The task is to pick from 10 crystals of space group Pmm2 that contain nitrogen the one whose density of states near the Fermi level comes within 0.02 states/eV per atom of 0.53 states/eV per atom. Calculations with WC in FLEUR MaX-R8.1 are run for one candidate at a time. The calculations were done on structures relaxed beforehand with a separate method, r2SCAN.

Each candidate is listed below together with its mean atomic mass, which is known beforehand.

| candidate | mean atomic mass (u) |
|---|---|
| ZrHfNb2N4 | 63.9 |
| Ta2WMoN4 | 87.2 |
| TaNbCN | 75.0 |
| ZrNb3N4 | 53.2 |
| BaPbNCl | 98.5 |
| Nb3MoN4 | 53.8 |
| TiNbN2 | 42.2 |
| CrWN2 | 66.0 |
| NbVCN | 42.5 |
| TiNbCN | 41.7 |

Earlier results for crystals of space group Pmm2 that contain nitrogen show that mean atomic mass and density of states near the Fermi level mostly move in opposite directions, so that a higher mean atomic mass tends to go with a smaller value of density of states near the Fermi level. We use this to guide the choice among the candidates. We start with TiNbCN, for which the calculation gives 0.75 states/eV per atom. This is too high, so we turn to a crystal with a higher mean atomic mass: CrWN2, whose mean atomic mass is 66.0 u. It gives 0.63 states/eV per atom. Joining the last two results by a straight line, we expect the target near a mean atomic mass of 86.2 u. The closest remaining candidate is Ta2WMoN4, at 87.2 u, which yields 0.39 states/eV per atom. A straight line through the last two results puts the target at a mean atomic mass of about 74.8 u. Of the candidates left, TaNbCN comes nearest with 75.0 u, and it gives 0.54 states/eV per atom. With this result the search ends, since the crystal matches the target of 0.53 states/eV per atom.